We search 9 crystals of two elements for a density of 3.4 g/cm³ within 0.4 g/cm³, running PBEsol+D3(BJ) in Quantum ESPRESSO on one candidate after another. The table below lists the known mean atomic mass of each candidate.

| candidate | mean atomic mass (u) |
|---|---|
| PdPt (R-3m) | 151 |
| PbO (P4/nmm) | 112 |
| CuPd (R-3m) | 85 |
| MgS (zinc blende) | 28 |
| LiF (rock salt) | 13 |
| TiAu (CsCl type) | 122 |
| PtTe (R-3m) | 161 |
| TiAs (NiAs type) | 61 |
| MgSe (zinc blende) | 52 |

Among crystals of two elements, those with a higher mean atomic mass mostly have a higher density, according to earlier results. We use this to choose the next candidate.

1. The search begins with TiAu. Its density comes out at 12.6 g/cm³.
2. Above target. Next comes MgS, with a lower mean atomic mass (28 u), and the result is 2.1 g/cm³.
3. The linear estimate from the last two results points to a mean atomic mass near 40 u. We take MgSe (52 u), the nearest of those left, and get 3.4 g/cm³.

This crystal satisfies the target of 3.4 g/cm³ within the tolerance, and the search closes after three runs.